For Hf2TaGeO8 (Pmm2), the pressure is varied until the lattice parameter a reaches 3.5069 Å within 0.0010 Å. All runs use PBEsol in VASP. Only the settings 0, 1.5, 3 and 6 GPa are supported for runs.

Starting at 0 GPa, the run returns 3.5121 Å. The current value is too high. Since pressure usually shortens the lattice parameters, the next run uses 3 GPa, which gives 3.5006 Å. The linear estimate from the last two runs is about 1.4 GPa. The run at 1.5 GPa, the closest available setting, gives 3.5063 Å. This value is close enough to the target, and the search stops here.